To find the share of S replaced by Se at which Bi3SbTe3S3 (Cm) has a band gap of 0.97 eV, within 0.01 eV, a series of HSE06@PBE calculations was run in GPAW. All crystals were first relaxed with PBE+D3(BJ), and the calculations were then performed on the relaxed structures. Runs can be performed at 0, 33.3, 66.7 and 100 %, and at no settings in between.

At 33.3 %, the first calculation gives a value of 0.94 eV. The result falls short of the target, and one run is not enough to tell which way to go. At 100 %, the second run yields 0.62 eV. The result moved away from the target, and the search turns to 0 %, on the opposite side, which yields 0.97 eV. The value is close enough to the target, and the search ends after three runs.